Finding the biaxial strain in the (0001) plane that gives Na2CoNiO4 (P-3m1) a wanted mean nearest-neighbour distance

The task: find the biaxial strain in the (0001) plane at which Na2CoNiO4 (P-3m1) has a mean nearest-neighbour distance of 2.048 Å, to within 0.001 Å. Each run is a PBEsol calculation in VASP 6.6.1. Keep in mind that runs can be done at -1.6, -0.8, 0, +0.8 and +1.6 % and nowhere in between.

At 0 %, the first result is 2.041 Å. The current value is too low. Since stretching a crystal usually moves its atoms apart, we choose +1.6 %, and the result is 2.055 Å.

Draw a straight line through the last two results: it hits the target near +0.80 %. The nearest setting we can use is +0.8 %, and it gives 2.048 Å. That is close enough to the target of 2.048 Å, and we are done after three runs.

Here are all the runs from this text, in the order they were carried out.

```
strain (%)  mean nearest-neighbour distance (Å)
0                                         2.041
1.6                                       2.055
0.8                                       2.048
```